**TiCu (P4/nmm): locating the pressure that yields a chosen maximum zone-centre phonon frequency without LO shift**

Using PBE in SIESTA, runs on TiCu (P4/nmm) are made at several values of pressure until the maximum zone-centre phonon frequency without LO shift comes to 300.09 cm⁻¹, within 1.00 cm⁻¹. No settings other than 0, 1.5, 3 and 6 GPa could be computed in this series.

At 0 GPa, the result was 295.29 cm⁻¹. Since the first run already sat at the end of the range and fell short of the target, the only settings left to test are on the opposite side. Setting 3 GPa was taken next and gave 309.94 cm⁻¹.

The last two results, joined by a straight line, indicate roughly 1.0 GPa. At 1.5 GPa, the closest setting, the result was 299.99 cm⁻¹. The target is thus met within the tolerance, and the search concludes.